At what pressure does the density of MnGaPd2 (Heusler) come to 10.19 g/cm³, within 0.05 g/cm³? To find out, we ran PBEsol calculations in VASP 6.6.1 at several settings. Because runs can only be done at 0, 5, 10 and 20 GPa, the question has to be settled at one of these settings.

Starting from 10 GPa, the result is 10.42 g/cm³.

Our current value is too high. Physics points the way here: pressure raises the density. Following that, we moved to 5 GPa and obtained 10.16 g/cm³.

With that, the result sits within the tolerance of the target, and the search closes after two runs.

Interpolated between the runs, the setting for exactly 10.19 g/cm³ comes out at about 5.58 GPa.